## Which of the films that contain tellurium has the wanted electron affinity

The target is an electron affinity of 3.90 eV, within 0.01 eV. There are 8 films that contain tellurium to choose from. Candidates are calculated one by one, using PBE+D3 in GPAW 26.7.0. The crystal structures were relaxed beforehand with PBE. We start from known values. Earlier calculations give the band gap of all candidates, listed here.

| candidate | crystal structure | film | band gap (eV) |
|---|---|---|---|
| CdTe(10-10) | wurtzite | 8.1 Å | 1.444 |
| ZnCdTe2(11-20) | P3m1 | 4.5 Å | 2.610 |
| MgZnCdTe3(11-20) | P3m1 | 9.1 Å | 1.773 |
| CdHgTeSe(11-20) | R3m | 4.6 Å | 1.756 |
| Ga2Te3(010) | Cc | 12.9 Å | 0.599 |
| CsKTe3(110) | Cmc2_1 | 13.9 Å | 0.671 |
| Cd2TeSe(11-20) | P3m1 | 4.5 Å | 2.136 |
| Zn2TeSe(11-20) | P3m1 | 8.4 Å | 1.852 |

The choice is guided by earlier results. In films that contain tellurium, the band gap and the electron affinity mostly move in opposite directions. A larger band gap points to a smaller electron affinity.

First comes Cd2TeSe(11-20). Its result is 3.59 eV.

The value falls short. So the search moves to a smaller band gap. Next is CdTe(10-10), with 1.444 eV. It yields 3.90 eV.

This crystal meets the target of 3.90 eV. The search is complete.